Using rev-vdW-DF2 in VASP, we search for the biaxial strain in the (0001) plane at which the mean nearest-neighbour distance of FeB2N3 (R32) comes to 1.4915 Å, allowing a deviation of 0.0010 Å. The calculations cover only the settings -2.4, -1.6, -0.8 and 0 %.

The search opens with a run at 0 %. It yields 1.5141 Å. So far the value is too high. Given that stretching a crystal usually moves its atoms apart, the search turns to -1.6 %, where the calculation yields 1.4989 Å. A linear estimate from the last two runs places the target near -2.38 %. We run at -2.4 %, the closest available setting, and obtain 1.4913 Å. The value falls within the tolerance, which concludes the search.